Our aim is a crystal with a Debye temperature of 434.9 K, within 10.0 K, among 12 crystals that contain sulfur. We calculate candidates one after the other with PET-OMAD-S in UPET. For every candidate, the mean atomic mass is known in advance. The table lists it.

| candidate | structure | mean atomic mass (u) |
|---|---|---|
| Ag6AsPS8 | Pm | 63.10 |
| ZnIn4P4S | R3m | 68.06 |
| HfZnCu2S4 | I-4 | 62.40 |
| Be2TeS | P-4m2 | 44.42 |
| Zn3CdSeS3 | P3m1 | 60.46 |
| Hg4Te2SeS | R3m | 146.07 |
| ZnCd2HgSe2S2 | Aem2 | 89.11 |
| Zn4Te3S | P-43m | 84.55 |
| La3TeS2 | I4/mmm | 101.41 |
| NaScS2 | R-3m | 33.02 |
| ZnWS4 | P2/c | 62.91 |
| MgIn4CdS8 | F-43m | 60.89 |

The search relies on earlier results for crystals that contain sulfur, in which a higher mean atomic mass mostly comes with a lower Debye temperature.

1. For Ag6AsPS8, the first candidate, we get 211.8 K.
2. The last value lies below the target, so the next candidate needs a lower mean atomic mass. We choose NaScS2 (33.02 u), which gives 433.3 K.

The result identifies this crystal as the one sought, which completes the search.